### Search among crystals of space group R-3c for a target elastic constant C44

Among 11 crystals of space group R-3c, we looked for an elastic constant C44 of 13.58 GPa to within 3.00 GPa, calculating one candidate at a time with SevenNet-0 in SevenNet.

The table below lists the formation energy of each candidate, taken from earlier calculations.

| candidate | formation energy (eV/atom) |
|---|---|
| LuYO3 | -3.493 |
| ScInO3 | -2.459 |
| Ni3B | -0.159 |
| Y2O3 | -3.544 |
| CuBiO3 | -0.814 |
| AgAu2Sn3 | -0.139 |
| NiAu2Sn3 | -0.173 |
| TiZnO3 | -2.364 |
| Rb3CuO2 | -1.008 |
| Rb3AgO2 | -0.907 |
| NbCuO3 | -1.837 |

We used a trend from earlier results for crystals of space group R-3c: those with a higher formation energy mostly have a lower elastic constant C44.

1. We started with Ni3B, which gave 44.84 GPa.
2. The value was above the target. We moved to a higher formation energy and took AgAu2Sn3 (-0.139 eV/atom), which gave 13.17 GPa.

This was the crystal we were looking for, so the search ended after two runs.